I used HSE06 in VASP to find which of 12 crystals of two elements reaches a band gap of 7.63 eV. The tolerance was 0.20 eV, and each run covered one candidate. I took structures that had already been relaxed with PBE. The mean atomic mass is already known for each candidate. Here it is:

```
candidate,structure,mean atomic mass (u)
MgSe,rock salt,51.64
SiO2,P3_221,20.03
MnS,I-4m2,43.50
BAs,NiAs type,42.87
Sn3Sb4,P6_3/m,120.45
CdF2,P4_2/mnm,50.14
MgTe,zinc blende,75.95
SnSe,NiAs type,98.84
Cs2Se3,Cmc2_1,100.55
Al4C3,R-3m,20.57
NaSb,P2_1/c,72.38
TiZn,CsCl type,56.62
```

I went by a trend seen in earlier results for crystals of two elements. Those with a higher mean atomic mass mostly have a smaller band gap.

1. SnSe came first. Its band gap is 0.00 eV.
2. That is too low. So the next candidate has a lower mean atomic mass: SiO2, at 20.03 u. It gives 7.52 eV.

That matches the target of 7.63 eV. The search ends with this crystal, after two runs.